### Search among crystals of space group Cm for a crystal with a set minimum direct gap

The question addressed is which of 14 crystals of space group Cm has a minimum direct gap of 1.746 eV, within 0.100 eV. The minimum direct gap is calculated one candidate at a time with LDA in CP2K. The crystal structures had been relaxed with PBE before these calculations were made. The mean atomic mass of each candidate is already known and is listed below.

| candidate | mean atomic mass (u) |
|---|---|
| Si7SnC8 | 25.7 |
| Na2Bi2TeS3 | 86.0 |
| GaIn3P4 | 67.3 |
| Al4As3P | 45.5 |
| Si7Ge3 | 41.4 |
| CaZn4CdO6 | 42.5 |
| GaInO3 | 46.5 |
| AlGa2In3N6 | 49.6 |
| MgCd3O4 | 53.2 |
| Zn4CdSnO6 | 49.1 |
| GaIn3O6 | 51.0 |
| AlGaO3 | 28.9 |
| ScAl3N4 | 22.7 |
| B6PN5 | 13.8 |

Among crystals of space group Cm, a higher mean atomic mass has mostly been found together with a smaller minimum direct gap in earlier results. The choice of the next candidate is guided by this. A first calculation was made for Zn4CdSnO6, giving 1.068 eV. Since the result was too low, Si7Ge3 was chosen next for its lower mean atomic mass of 41.4 u. A value of 0.849 eV was obtained. With Si7Ge3, the result moved in the wrong direction, contrary to the rule of thumb. The mean atomic mass alone is evidently not decisive, and the search was carried on. Since the result was too low, Si7SnC8 was chosen next for its lower mean atomic mass of 25.7 u. A value of 1.748 eV was obtained. The target of 1.746 eV is met by this crystal, so the search is ended here.